Locating a target electron affinity among films that contain mercury

Among 10 films that contain mercury, the search is for one with an electron affinity of 4.018 eV within 0.050 eV, using HSE06 calculations in VASP, one candidate at a time. All calculations start from structures previously relaxed with PBEsol. From earlier calculations, the band gaps of the candidates are as follows.

| candidate | crystal structure | film | band gap (eV) |
|---|---|---|---|
| MgHg2SeS2(11-20) | P3m1 | 4.2 Å | 3.321 |
| Zn3Hg2SeS4(010) | Imm2 | 5.9 Å | 2.026 |
| CdHg2Te2S(010) | – | 14 Å, S at the surface | 0.828 |
| HgZnTe2(11-20) | R3m | 6.7 Å | 1.826 |
| Cd2HgSeS2(11-20) | P3m1 | 8.4 Å | 2.125 |
| HgCdTe2(11-20) | R3m | 4.6 Å | 2.312 |
| Zn3Hg3Se4S2(100) | – | 11 Å, S at the surface | 1.861 |
| CdHg2Te2Se(010) | – | 14 Å, Se at the surface | 1.036 |
| Zn2Hg2TeS3(11-20) | – | 8 Å, Te at the surface | 2.390 |
| HgSe(110) | zinc blende | 6.6 Å | 1.448 |

Among films that contain mercury, a larger band gap has mostly gone with a smaller electron affinity in earlier results. The choice of candidates follows this trend.

A first calculation, for CdHg2Te2Se(010), yields an electron affinity of 4.600 eV.

Too high. Next comes HgZnTe2(11-20), whose band gap is larger, at 1.826 eV, and its result is 3.676 eV.

Linear estimation from the last two results suggests a band gap of about 1.534 eV. With 1.448 eV, HgSe(110) is the nearest candidate left. It yields 4.312 eV.

Here the screening comes to an end with no hit. The rule behind the search, together with the results so far, calls for a band gap between 1.448 eV and 1.826 eV, and the list of untried candidates holds none in that range. With 4.312 eV, the value for HgSe(110) was the closest.